Screening crystals of two elements by effective hole mass

Among 9 crystals of two elements, we want the one that reaches an effective hole mass of 0.44 mₑ, within 0.03 mₑ. We compute the effective hole mass with PBEsol+D3 in PySCF 2.15.1, one crystal after another. The geometry comes from another method: we relax each crystal structure with PBEsol before computing anything else. Here is the band gap for each candidate, taken from earlier calculations.

```
candidate           band gap (eV)
B6Sb (R-3m)                  2.07
CdTe (zinc blende)           0.60
B6P (R-3m)                   2.38
CsAu (CsCl type)             0.64
GaN (wurtzite)               1.82
BaCl2 (fluorite)             5.40
AlN (wurtzite)               4.13
CaS (rock salt)              2.25
MgO (rock salt)              4.47
```

If we look at earlier results for crystals of two elements, a larger band gap mostly comes with a larger effective hole mass. We choose the next candidate with that in mind.

1. We start with CdTe, and its effective hole mass comes out at 0.13 mₑ.
2. Too low. We move to a larger band gap and take B6P, whose band gap is 2.38 eV. It gives 0.72 mₑ.
3. Fitting a straight line to the last two results, we land at a band gap of roughly 1.54 eV. Among those left, GaN is closest with 1.82 eV, and it gives 0.42 mₑ.

This crystal fits 0.44 mₑ, and the search ends here after three runs.